Which of 10 crystals that contain gallium has a longitudinal speed of sound of 3.3 km/s, within 0.1 km/s? The longitudinal speed of sound is calculated for one candidate at a time, with SevenNet-0 in SevenNet 0.13.0. For all candidates, the mean atomic mass is known beforehand. The values are listed below.

| candidate | mean atomic mass (u) |
|---|---|
| AlGa2P3O12 (C2) | 25.1 |
| GaBiO4 (P3_121) | 57.1 |
| Al2Ga9InN12 (Cm) | 40.2 |
| CsGaCl3 (Fm-3m) | 61.8 |
| AlGa2PN2 (I-4m2) | 37.6 |
| Ga4InN5 (R3m) | 46.4 |
| Sc2GaInO6 (Cm) | 37.0 |
| Ga7Sb2P5 (R3m) | 63.3 |
| Zr6Ga2Ag (P-62m) | 88.3 |
| Ga2CuAgTe3Se (P1) | 96.6 |

For crystals that contain gallium, earlier results indicate that the longitudinal speed of sound mostly falls as the mean atomic mass rises. Candidates were therefore chosen on this basis. For the first candidate, Sc2GaInO6, a value of 6.3 km/s is found. The last value lies above the target. Moving to a higher mean atomic mass, Zr6Ga2Ag (88.3 u) is calculated, and 4.1 km/s is obtained. With the result too high, Ga2CuAgTe3Se is taken next, as its mean atomic mass of 96.6 u is higher. It gives 3.3 km/s. The target 3.3 km/s is thereby met, so this crystal was taken as the one looked for.